### Finding the pressure at which GaInTe2 (I222) reaches a set mean nearest-neighbour distance

At which pressure does the mean nearest-neighbour distance of GaInTe2 (I222) come to 2.8560 Å? The tolerance is 0.0020 Å. Runs are done with r2SCAN in the unnamed code. Calculations can be done for 0, 0.5, 1 and 2 GPa and for no other settings.

First setting 0 GPa. The value comes out as 2.8851 Å.
Pressure usually brings the atoms closer together. The value so far is too high. So 1 GPa is tried next. It gives 2.8702 Å.
A straight line through the last two runs reaches the target at about 1.95 GPa. The nearest available setting is 2 GPa. It gives 2.8550 Å.
This lies within the tolerance. The search ends.